The target is a band gap of 2.50 eV, with a tolerance of 0.20 eV, among 10 crystals of space group R-3. Each candidate is calculated in turn with PBEsol in CP2K. The following table lists the known mean atomic mass of each candidate.

```
candidate,mean atomic mass (u)
Na2VOsO6,38
ScAlO3,24
ZnSiO3,28
PdSnBr6,88
In6WO12,56
ScInO3,42
LaY3O6,50
Ba2SrSeO6,54
La2ScAlO6,45
Li8HfO6,22
```

Within crystals of space group R-3, earlier results point to a smaller band gap for those with a higher mean atomic mass, in most cases. This serves as a guide in the search.

First in line is ScInO3, with a band gap of 2.79 eV. That is too high, so a crystal with a higher mean atomic mass comes next: La2ScAlO6, with 45 u. It gives 4.49 eV. This does not fit the rule of thumb: the result for La2ScAlO6 is further from the target, showing that mean atomic mass alone does not settle it. The search continues. Since the value is above the target, a candidate with a higher mean atomic mass is chosen: In6WO12, at 56 u. Its result is 1.98 eV. Following a straight line through the previous two results, a mean atomic mass of about 54 u should hit the target. The candidate nearest to that is Ba2SrSeO6 (54 u), giving 2.46 eV. With this result, the search has found its crystal.